The aim is to find the biaxial strain in the (001) plane at which the mean nearest-neighbour distance of Sc2GaInN4 (P2_1/m) equals 2.2106 Å, within a tolerance of 0.0010 Å. The calculations use PET-OMat-S in UPET. The set of settings at which calculations were possible is limited to -2.4, -1.6, -0.8 and 0 %.

The starting point is -1.6 %, for which the calculation returns 2.2016 Å. The value obtained so far is too low. Since stretching a crystal usually moves its atoms apart, the next run uses -0.8 %, which gives 2.2106 Å. With this result inside the tolerance, the search is complete after two runs.